## Finding the biaxial strain in the (001) plane that sets the density of SrO2 (Cmcm)

Target: a density of 3.656 g/cm³ for SrO2 (Cmcm), within 0.009 g/cm³. Setting: biaxial strain in the (001) plane. Method: PBEsol in CP2K. Calculations are available only at -1, 0, +1 and +2 %.

The search begins at 0 %, with a result of 3.781 g/cm³. So far the value is too high. The next setting is +1 %, chosen because stretching a crystal usually lowers its density. It gives 3.719 g/cm³.

A straight line through the last two runs reaches the target at about +2.0 %. The nearest available setting is +2 %. It gives 3.660 g/cm³. The result lies within the tolerance. The search ends after three runs.